Determination of the share of Zn replaced by Mg that sets the lattice parameter c of Zn3CdSeS3 (R3m)

Target: a lattice parameter c of 9.913 Å for Zn3CdSeS3 (R3m), within 0.020 Å. Variable: share of Zn replaced by Mg. Method: r2SCAN in VASP. For this search, runs are limited to 0, 33.3, 66.7 and 100 %.

At 0 %, the first calculation yields 9.631 Å. The first run used the outermost setting and gave a value that is too low. Only settings on one side remain, so the next run uses 33.3 %. It gives 9.754 Å. By a linear estimate through the last two points, the target lies at about 76 %. The next run uses 66.7 % and yields 9.872 Å. The previous step went the right way but fell short. At 100 %, further along, the result is 9.989 Å. The search stops here without success. 9.913 Å falls between the results for 66.7 % and 100 %, which are adjacent settings, and neither comes within the tolerance. The nearest value, 9.872 Å, belongs to 66.7 %. Interpolating linearly gives about 78 % for the target.